Among 12 crystals with the cubic perovskite structure, I searched for one with a density within 0.20 g/cm³ of 2.89 g/cm³, calculating the candidates one at a time with PBE in VASP. Below, each candidate is listed with its known mean atomic mass.

| candidate | mean atomic mass (u) |
|---|---|
| NiMoSi3 | 48 |
| WGeCl3 | 73 |
| SrTiTe3 | 104 |
| PtHBr3 | 87 |
| AuSiSb3 | 118 |
| KTaSe3 | 91 |
| LiSnF3 | 37 |
| SiSbS3 | 49 |
| TlSnCl3 | 86 |
| CdSeS3 | 58 |
| KMgF3 | 24 |
| YRuW3 | 148 |

For crystals with the cubic perovskite structure, earlier results indicate that a higher mean atomic mass mostly goes with a higher density, and I chose the candidates with this in mind.

The first candidate is KTaSe3, and its density comes out as 5.69 g/cm³.

That is too high, so I turned next to a crystal with a lower mean atomic mass: NiMoSi3, whose mean atomic mass is 48 u. It gives 4.84 g/cm³.

Since the result is too high, the next candidate has a lower mean atomic mass. I chose KMgF3 (24 u), which gives 3.03 g/cm³.

This crystal is the one I was looking for.